Tuning the transverse strain of HfTi5N6 (C2/m) by strain along [100] under uniaxial stress

This section determines the strain along [100] under uniaxial stress for which the transverse strain of HfTi5N6 (C2/m) is 0.173 % within 0.040 %. All runs use MACE-MPA-0 in MACE 0.3.16. Runs are available at -1.6, -0.8, +0.8 and +1.6 % and at no intermediate or further settings.

At +0.8 %, the first calculation gives −0.191 %. It is known that a crystal that is stretched in one direction usually shrinks across it. With the current value too low, this points to −1.6 % as the next setting. The run gave 0.396 %.

Drawing a straight line through the last two points puts the target near −0.69 %. The run at −0.8 %, the nearest available setting, gives 0.196 %. This is sufficiently close to the target of 0.173 %, so the search ends after three runs.